My aim was to find the strain along [11-20] under uniaxial stress for which the volume per atom of InAg (WC type) comes to 20.699 Å³ with an accuracy of 0.006 Å³. I did this with PET-MAD-S 1.6 in UPET. My calculations are limited to the settings 0, +0.75, +1.5 and +2.25 %.

The first calculation was at +2.25 %, and the result was 20.745 Å³. Because stretching a crystal usually gives it more volume, and my value was too high, I tried +0.75 % next and obtained 20.680 Å³. From a linear estimate based on the last two runs, the target should be at about +1.19 %. I ran the closest available setting, +1.5 %, and got 20.711 Å³. So the search ended here. The settings +0.75 % and +1.5 % are next to each other, and their results bracket 20.699 Å³ without either being close enough. I report +1.5 % as the closest, with 20.711 Å³. Drawing a straight line between the two results, I estimate that the target would be reached at about +1.21 %.

The runs I made, listed in the same order as I did them, are shown in this table.

| strain (%) | volume per atom (Å³) |
|---|---|
| 2.25 | 20.745 |
| 0.75 | 20.680 |
| 1.5 | 20.711 |